At which strain along [010] under uniaxial stress does the minimum direct gap of Si5GeN8 (Pm) reach 4.013 eV, within 0.009 eV? PBE calculations in VASP answer this. Calculations are limited to the settings -1, 0, +1 and +2 %.

We start at 0 % and obtain 4.075 eV. Too high. With a single point the direction is unknown, so we try -1 %, which gives 4.105 eV. The linear estimate from the last two runs is about +2.1 %, so the next run is at +2 %, the closest available setting: 3.928 eV. A straight line through the last two runs reaches the target near +0.6 %. The nearest available setting is +1 %, which gives 4.017 eV. The result is close enough to 4.013 eV, and the search ends here.